The question here is which strain along [0001] under uniaxial stress brings the volume per atom of Zn2Cd2SeS3 (R3m) to 23.16 Å³, within 0.02 Å³. We answer it with SevenNet-0+D3(BJ) calculations in SevenNet 0.13.0. Results can be obtained for -1.5, 0, +1.5 and +3 % and nothing in between.

To begin with, a run at +3 % gives 23.20 Å³. Physics gives a clear hint here, since stretching a crystal usually gives it more volume. As the value so far is too high, the next step is 0 %, which yields 22.97 Å³.

The target lies between the results at 0 % and +3 %, so the next run is at +1.5 %, in between. It gives 23.09 Å³. No setting hits the target. The target of 23.16 Å³ lies between the results for +1.5 % and +3 %, two neighbouring settings, yet neither comes within the tolerance. The closest is +3 %, at 23.20 Å³. A straight line between the two results would reach the target at about +2.5 %.